**Screening crystals of space group Cm that contain phosphorus by bulk modulus**

We have 15 crystals of space group Cm that contain phosphorus and want one whose bulk modulus is 91.0 GPa, give or take 1.0 GPa. We calculate the bulk modulus for one candidate after another with MACE-MPA-0 in MACE 0.3.16. Earlier calculations tell us the formation energy of all the candidates. Let us write them down.

| candidate | formation energy (eV/atom) |
|---|---|
| Ga6P5N | −0.210 |
| Ga2In6SbAsP6 | −0.238 |
| Al5GaAs5P | −0.484 |
| Al2B3P3N2 | −0.368 |
| Al4In2As5P | −0.400 |
| Al6Ga2As7P | −0.466 |
| Al2Ga3InP6 | −0.446 |
| In5As4P | −0.245 |
| Al4GaAsP4 | −0.567 |
| Ga12BiSb4AsP6 | −0.223 |
| Al8In2Sb2As3P5 | −0.402 |
| In6Sb3As2P | −0.012 |
| Nb2AsP3 | −0.663 |
| Al5As4P | −0.513 |
| Ga5As4P | −0.367 |

Here the formation energy helps us. For crystals of space group Cm that contain phosphorus, earlier results show that a higher formation energy mostly means a lower bulk modulus, so we pick candidates accordingly.

First up is Al5GaAs5P. It comes out at 83.2 GPa. That is too low, so we pick a crystal with a lower formation energy: Al5As4P, at −0.513 eV/atom, which gives 86.9 GPa. That lands too low. We choose Al4GaAsP4, which has a lower formation energy of −0.567 eV/atom, and get 91.6 GPa. Here we find it: this is the crystal we are after.